### Shear strain between [110] and [001] required for a target band gap of PbS (rock salt)

At which shear strain between [110] and [001] does the band gap of PbS (rock salt) reach 0.49 eV, within 0.02 eV? Calculations with r2SCAN+rVV10 in VASP 6.6.1 answer this. Runs can be performed at 0, +1.5, +3 and +4.5 % and at no other setting.

The first run, at 0 %, gives 0.60 eV. Since the first run, at an extreme setting, came out too high, only the settings on one side remain. Setting +3 % follows and gives 0.39 eV. By a straight line through the last two results, the target lies at about +1.6 %. Run at the nearest setting, +1.5 %: 0.50 eV. The target 0.49 eV is met within the tolerance, which ends the search after three runs.

All runs described above, in order of execution:

| strain (%) | band gap (eV) |
|---|---|
| 0 | 0.60 |
| 3 | 0.39 |
| 1.5 | 0.50 |